**Finding the pressure that gives ZnAg2SnS4 (I-42m) the wanted change in volume per atom**

I want to find the pressure at which ZnAg2SnS4 (I-42m) has a change in volume per atom of −8.21 %, to within 0.30 %. The runs use HSE06 in VASP. Runs are possible only at the following settings: 1.5, 3, 4.5 and 6 GPa.

First run: at 3 GPa, the value is −4.52 %. The result lies above the target, and the direction is not yet known. A run at 1.5 GPa gives −2.40 %. The straight line through the two latest points crosses the target at roughly 5.6 GPa. At 6 GPa, the nearest setting, the value is −8.09 %. This lies within the tolerance of the target, so the search ends here.